Choosing the biaxial strain in the (11-20) plane for a target minimum direct gap in Al2SbP (R3m)

Our goal here: a minimum direct gap of 0.270 eV for Al2SbP (R3m), within 0.007 eV, by choosing the right biaxial strain in the (11-20) plane. All runs are done with PW91 in GPAW. Structure relaxation was done beforehand, using PBEsol. Calculations are limited to this set: -2.4, -1.6, -0.8 and 0 %.

Starting at 0 %, we obtain 0.420 eV.

The first run, at the outermost setting, gave a value that is too high. With that, the search can only move in one direction. Next comes -0.8 %, with a result of 0.383 eV.

The last step went the right way but not far enough, so we go further, to -1.6 %. That gives 0.335 eV.

The linear estimate from the last two runs is about -2.68 %. At -2.4 %, the nearest available setting, we get 0.275 eV.

That is close enough to 0.270 eV, and the search ends after four runs.